Target: a density of 12.65 g/cm³ ± 0.40 g/cm³. Candidates: 9 crystals with the cubic Laves structure. Method: revTPSS, VASP, one candidate per run.

For each candidate the mean atomic mass is known in advance. The table gives these values.

```
candidate	mean atomic mass (u)
NbCo2	70.3
CaPd2	84.3
ZrCo2	69.7
CaAl2	31.3
TiCo2	55.2
TaCo2	99.6
BaAl2	63.8
SrAl2	47.2
Au2Pb	200.4
```

For crystals with the cubic Laves structure, previous results show that the density is mostly higher where the mean atomic mass is higher. The next candidate is chosen with this in mind.

SrAl2 is calculated first, giving a density of 3.38 g/cm³. Too low. Moving to a higher mean atomic mass, the search takes TaCo2, whose mean atomic mass is 99.6 u, and obtains 13.52 g/cm³. The last two results, taken on a straight line, point to a mean atomic mass of about 95.1 u. The next candidate is therefore CaPd2 (84.3 u), giving 7.54 g/cm³. After three runs, the search was stopped. The selection rule, applied to the data collected, places the required mean atomic mass between 84.3 u and 99.6 u. No untried candidate lies within these bounds. Nearest result: TaCo2, with 13.52 g/cm³.